# Which pressure gives MgB2Br8 (P-3m1) the density we want?

The task is to find the pressure at which MgB2Br8 (P-3m1) has a density of 4.19 g/cm³, within 0.07 g/cm³. I use PBE+D3(BJ) in GPAW 26.7.0 for the calculations. I can only run the calculations at 0, 2, 4 and 8 GPa, so the answer must be picked from these settings.

I begin with 0 GPa, which yields 3.42 g/cm³. The value so far is too low. Since pressure raises the density, I know which side to search on, and I try 2 GPa next. It gives 4.18 g/cm³. Close enough: the search finishes here, after two runs in total.